# Screening films that contain mercury for a chosen minimum direct gap

Among 11 films that contain mercury, we are looking for one with a minimum direct gap of 1.67 eV, within 0.06 eV. We compute the minimum direct gap for one crystal after another, using HSE06 in the unnamed code.

From earlier calculations, we already know the mean nearest-neighbour distance of each candidate:

```
candidate	crystal structure	film	mean nearest-neighbour distance (Å)
CdHg2Se2S(100)	Cmc2_1	19.2 Å	2.5841
ZnHgSe2(100)	Pna2_1	3.6 Å	2.4452
CdHgS2(100)	Pna2_1	14.3 Å	2.4994
ZnCd2Hg2S5(010)	Cm	6.1 Å	2.4163
Zn3Hg2Se5(100)	Imm2	8.2 Å	2.4578
InHgPSe(11-20)	R3m	6.3 Å	2.5205
HgZnTe2(110)	I-42d	6.7 Å	2.6531
Cd4HgTe4Se(100)	Imm2	6.8 Å	2.7273
MgHgS2(010)	Cm	4.1 Å	2.3946
Mg2Zn2HgSe5(100)	I-4m2	8.3 Å	2.4754
AlAgHg2S4(100)	I-42m	5.8 Å	2.3044
```

Earlier results give a useful rule for films that contain mercury: where the mean nearest-neighbour distance is larger, the minimum direct gap is mostly smaller. We let this guide the choice. Our first choice is AlAgHg2S4(100), and we get 3.18 eV. The result exceeds the target. The next choice, CdHg2Se2S(100), has a larger mean nearest-neighbour distance of 2.5841 Å and gives 1.19 eV. The linear estimate from the last two results is a mean nearest-neighbour distance of about 2.5166 Å. We take InHgPSe(11-20) (2.5205 Å), the closest one left, and get 1.72 eV. That matches the target of 1.67 eV, and we can stop after three runs.